We sought, among 14 crystals of space group Fm-3m, a crystal with an effective electron mass of 0.23 mₑ to within 0.03 mₑ. Candidates were calculated one after another with GLLB-SC using GPAW. These calculations were performed on structures relaxed earlier with r2SCAN. The band gap of each candidate, known from earlier calculations, is listed in the following table.

| candidate | band gap (eV) |
|---|---|
| Sr2AlSbO6 | 4.89 |
| Cs2GeF6 | 11.09 |
| CsTlF3 | 3.48 |
| Ba2ZrTiO6 | 4.67 |
| Cs2LiYCl6 | 8.46 |
| BaSrTi2O6 | 3.80 |
| CsTlBr3 | 0.81 |
| KTi2BiO6 | 3.85 |
| Ba2BiSbO6 | 3.19 |
| K2TeBr6 | 3.06 |
| K3Bi | 1.86 |
| Sr2ZrTiO6 | 4.84 |
| K2SeBr6 | 2.97 |
| K3Sb | 2.84 |

For crystals of space group Fm-3m, earlier results indicate that the effective electron mass is mostly larger where the band gap is larger. The search made use of this relation.

We began with Ba2ZrTiO6, for which the effective electron mass is 0.80 mₑ. To lower the result, we selected a crystal with a smaller band gap: CsTlBr3, at 0.81 eV. Its calculation yields 0.24 mₑ. The result lies within the tolerance, and this crystal is therefore the one sought.